Target band gap among crystals that contain selenium

LDA (VWN) calculations in FLEUR, one candidate at a time, seek a band gap of 0.7 eV (within 0.1 eV) among 14 crystals that contain selenium. All calculations use structures relaxed earlier with r2SCAN.

The table gives the mean atomic mass, already known, for every candidate.

```
candidate	mean atomic mass (u)
Pb6Te5Se (P2/m)	163
Sr3SeO2 (P-3m1)	62
Sn2Pb2TeSe2S (P4/mmm)	121
BeCd2Se3 (P3m1)	78
CaCo2Se4 (spinel)	68
MnCdSe2 (Cm)	81
InAuSe2 (I4/mcm)	117
Ir3Te2Se4 (Cm)	128
Ge2SeS (R-3m)	64
Cd3TeSeS (P3m1)	96
Pb4Te3Se (Pmmm)	161
Mg2ZnCdSeS3 (Cm)	50
TlSe (I4/mcm)	142
Li2HgSiSe4 (I-42m)	70
```

Among crystals that contain selenium, those with a higher mean atomic mass have mostly had a smaller band gap in earlier results, and the choice of candidates follows this.

First candidate: Cd3TeSeS, giving 0.0 eV. This is too low, so a crystal with a lower mean atomic mass comes next: Mg2ZnCdSeS3, with 50 u. It gives 1.8 eV. The last two results, joined by a straight line, reach the target at a mean atomic mass of about 78 u. Of the remaining crystals, BeCd2Se3 with 78 u is closest. It gives 0.7 eV. With the result inside the tolerance of the target, this crystal is the one sought. The search took three runs.